We want to find the pressure at which MoC (WC type) has a mean nearest-neighbour distance of 2.1913 Å, within 0.0009 Å. To find it, we use calculations with PBE, carried out in CP2K 2026.2. Calculations are available only at the following settings: 0, 2.5, 5 and 10 GPa.

A first run at 5 GPa yields 2.1869 Å.

The value so far is too low. Since pressure usually brings the atoms closer together, the next setting should lie on the side this indicates, so we try 2.5 GPa. It gives 2.1917 Å.

The search therefore ends after two runs, since the result is within the tolerance.

For exactly 2.1913 Å, interpolation between the runs gives about 2.71 GPa.